At what biaxial strain in its plane does ZrHfSe2S2 (single layer) have an ionisation energy of 6.137 eV, within 0.010 eV? PBE runs in CP2K are used to find out. The available settings are -1.5, -0.75, 0, +0.75 and +1.5 %, and nothing in between can be run.

At 0 %, the first result is 6.066 eV. That is too low. One run cannot show which way to go, so a second one follows at -1.5 %. It gives 5.914 eV. From the last two runs, a linear estimate gives roughly +0.70 %. +0.75 % is the nearest setting on offer, and it yields 6.136 eV. This lies within the tolerance. Done in three runs.

For reference, the runs in the order they were carried out:

| strain (%) | ionisation energy (eV) |
|---|---|
| 0 | 6.066 |
| -1.5 | 5.914 |
| 0.75 | 6.136 |